Finding the biaxial strain in the (100) plane that gives K2MnPI (Ima2) a target mean nearest-neighbour distance

The task is to find the biaxial strain in the (100) plane that puts the mean nearest-neighbour distance of K2MnPI (Ima2) at 2.95 Å, with a tolerance of 0.01 Å. We calculate with PBE, using the unnamed plane-wave code. The available settings are 0, +1, +2 and +3 %. There are no runs at any other setting.

Starting point: +1 %, which gives 2.93 Å. The value so far is too low. Since stretching a crystal usually moves its atoms apart, the next setting to try is +3 %, on the side that this points to. It gives 2.97 Å.

A linear estimate from the last two runs gives about +2.0 %. The closest available setting is +2 %, and it gives 2.95 Å. That meets the target of 2.95 Å within the tolerance, which ends the search.

All runs so far, in the sequence in which they were made, are collected below.

```
strain (%)	mean nearest-neighbour distance (Å)
1	2.93
3	2.97
2	2.95
```